We seek, among 12 crystals of four elements, one whose band gap is 1.5 eV within 0.2 eV, calculating the band gap of one candidate at a time with PBEsol in ABINIT 10.8.3. Structures: relaxed with LDA before these calculations.

Each candidate, with its mean atomic mass, which is already known:

```
candidate     structure  mean atomic mass (u)
Sc8AlInN10         P2/m                    32
Ba2ZrTiO6        P4/mmm                    51
BaSrTi2O6         Fm-3m                    42
BaCaCl2F2          P4mm                    48
Cd4Te2SeS          Pmm2                   102
AlGaIn2P4          Pmm2                    56
Cd4TeSe2S            Pm                    96
BaSrZr2O6         Fm-3m                    50
Al2Ga3Sb3As2        R3m                    78
HgPbSeS             R3m                   130
Mg2SiGeO6            R3                    25
Cs2LiSbBr6       P4/mmm                    87
```

The choice is guided by earlier results for crystals of four elements, in which those with a higher mean atomic mass mostly have a smaller band gap.

First candidate: Cd4TeSe2S, with a band gap of 0.4 eV.

Since the last result is too low, the next candidate has a lower mean atomic mass: Al2Ga3Sb3As2, at 78 u, giving 0.0 eV.

With Al2Ga3Sb3As2, the result moved away from the target. The rule of thumb fails here, so mean atomic mass is not the only factor. The search continues. Since the last result is too low, the next candidate has a lower mean atomic mass: Ba2ZrTiO6, at 51 u, giving 1.9 eV.

The linear estimate for the mean atomic mass is about 57 u, and of the remaining candidates AlGaIn2P4 comes nearest, with 56 u. It gives 1.4 eV.

The result matches the target 1.5 eV, so this is the crystal looked for. The search stops after four runs.